Of 12 crystals that contain magnesium, one was sought with a minimum direct gap of 1.28 eV, within 0.10 eV. The minimum direct gap was calculated candidate by candidate, using PBE in GPAW 26.7.0. Structures used here came from an earlier relaxation with LDA. The mean atomic mass of each candidate was already known:

```
candidate      structure  mean atomic mass (u)
Mg5CdTe6              C2                    83
MgSnO3               R-3                    38
MgBe2P2            P-3m1                    21
Mg3ZnO4             P3m1                    25
MgZnO2              Cmmm                    30
MgO          zinc blende                    20
Mg2ZnCdO4           P3m1                    36
MgCd2HgTe4            Pm                   120
Mg2TiSn3O10           Cm                    38
Mg2HfGeO6             R3                    40
MgPbTeSe            P3m1                   110
Mg2Cd2SeS3          Pmm2                    56
```

Guide for the choice: in earlier results for crystals that contain magnesium, those with a higher mean atomic mass mostly had a smaller minimum direct gap.

First candidate: MgZnO2. Its minimum direct gap came out as 2.17 eV. To bring the value down toward the target, a higher mean atomic mass was tried: Mg2Cd2SeS3, at 56 u, which gave 1.81 eV. From a straight line through the last two points, the target lay at a mean atomic mass of about 94 u. Mg5CdTe6, at 83 u, was the closest match left, and it gave 1.23 eV. The value fell within the tolerance, so the search ended with this crystal.